Finding the pressure at which Sr2Cl2O (Cmmm) reaches a given mean nearest-neighbour distance

The task is to find the pressure at which Sr2Cl2O (Cmmm) has a mean nearest-neighbour distance of 2.6668 Å, within 0.0050 Å. For this, calculations are made with PBE in Quantum ESPRESSO. It should be kept in mind that runs are possible at 0, 1.5, 3 and 6 GPa and at no other settings.

A value of 2.7202 Å is found in the first run, which is made at 0 GPa. So far the result is too high. It is known that pressure usually brings the atoms closer together. Accordingly, 1.5 GPa is tried next, and 2.6921 Å is obtained. A straight line through the last two runs reaches the target at about 2.9 GPa. The nearest setting available is 3 GPa, where 2.6683 Å is obtained. The required accuracy has been reached, and the search is finished with three runs.